We seek the biaxial strain in the (010) plane at which HfSnPb2O6 (Pmm2) has a volume per atom of 14.066 Å³, to within 0.040 Å³, and determine it with PBE calculations in VASP 6.6.1. Only a discrete set of settings can be examined here, namely -2, -1, 0, +1 and +2 %.

The search starts at 0 %, where the calculation gives 14.427 Å³. It helps here to recall that stretching a crystal usually gives it more volume. The value obtained so far is too high, so the next run uses -2 %, on the side this indicates, and yields 14.062 Å³. That is within the tolerance, and the search stops here. Exactly 14.066 Å³ would lie, by interpolation between the runs, at about -1.98 %.